Among 12 crystals that contain sodium, one with a longitudinal speed of sound of 3.4 km/s is wanted, to within 0.1 km/s. The longitudinal speed of sound is obtained for each candidate in turn with MACE-MPA-0, using MACE.

For every candidate, the mean atomic mass is known in advance:

```
candidate            mean atomic mass (u)
Na5Sr2As3 (I4/mmm)                   51.5
NaLiGeTeO6 (R3)                      32.6
NaAuO (Cmme)                         78.7
NaGa2AgSe4 (I-4)                     73.3
Cs2NaLaCl6 (P4/mmm)                  64.0
NaZr2BiO6 (Fm-3m)                    51.0
KNa2PS4 (I-42m)                      30.5
Cs2Na2SiO4 (P-1)                     44.9
NaLaRu2O6 (Imm2)                     46.0
K2Na2HCl3 (I4/mmm)                   28.9
NaV2S4 (P2/m)                        36.2
Na3NbH6O7 (R3)                       16.5
```

In earlier results for crystals that contain sodium, a lower longitudinal speed of sound was mostly found where the mean atomic mass was higher. This relation, limited to crystals that contain sodium, is used to select candidates. The first calculation, for Na3NbH6O7, yields 4.9 km/s. This is too high, so the next candidate has a higher mean atomic mass: Cs2Na2SiO4, with 44.9 u. It gives 3.4 km/s. This is the crystal sought, as its value is close enough to 3.4 km/s.